**Finding the biaxial strain in the (001) plane that gives Ba2HfTiO6 (Pmm2) a chosen in-plane stress**

Which biaxial strain in the (001) plane gives Ba2HfTiO6 (Pmm2) an in-plane stress of −4.32 GPa, within 0.90 GPa? Runs with PBEsol in VASP settle it. The search is limited to -2.4, -1.2, +1.2 and +2.4 %, as runs at other settings are not possible.

The first run, at −2.4 %, gives −9.43 GPa. The value so far is too low. Since more stretching needs more tensile stress, the next setting is −1.2 %. It gives −4.54 GPa. That result is close enough to −4.32 GPa. The search stops after two runs.